Target: a band gap of 0.786 eV for InBN2 (P-4m2), within 0.005 eV. Parameter: biaxial strain in the (110) plane. Method: PBEsol in VASP. Calculations are available only at the following settings: -1, -0.5, 0, +0.5 and +1 %.

The first run, at 0 %, gives 0.772 eV. As the value is too low and one run gives no direction, a second calculation is performed at +1 %, with the result 0.644 eV. The previous step led away from the target, so -1 %, on the other side, is tried next. The result is 0.799 eV. The target lies between the results at -1 % and 0 %, so the next run is at -0.5 %, between them. It gives 0.785 eV. The result is within the tolerance, so no further runs are needed. Total: four runs. Interpolated between the calculated settings, the point at which the value equals 0.786 eV lies at about -0.536 %.